**Adjusting biaxial strain in the (110) plane to reach a target volume per atom in Ba2Zr6BCl17 (I4/m)**

Goal: find the biaxial strain in the (110) plane at which the volume per atom of Ba2Zr6BCl17 (I4/m) equals 24.0 Å³ to within 0.1 Å³. Method: PBEsol calculations in GPAW 26.7.0. Only the following settings can be used in a run: -2.4, -1.2, 0, +1.2 and +2.4 %.

The first run, at 0 %, gives 24.8 Å³. The next run uses -2.4 % and gives 23.9 Å³. This choice follows from two facts: the value so far is too high, and stretching a crystal usually gives it more volume. This lies within the tolerance around the target, and the search is complete after two runs.